Dependence of the volume per atom of CaGa2 (P6_3/mmc) on pressure

The question addressed here is at which pressure the volume per atom of CaGa2 (P6_3/mmc) comes to 20.801 Å³ within 0.040 Å³. Calculations with r2SCAN in the unnamed plane-wave code provide the answer. Runs can be carried out at 0, 0.5, 1 and 2 GPa, and at no other setting.

Starting at 0 GPa, the calculation returns 20.987 Å³.

It is known that pressure lowers the volume per atom. As the result so far is too high, the search moves to 0.5 GPa, where the value is 20.792 Å³.

This satisfies the tolerance, which concludes the search.

Between the calculated points, the exact target of 20.801 Å³ corresponds to roughly 0.477 GPa.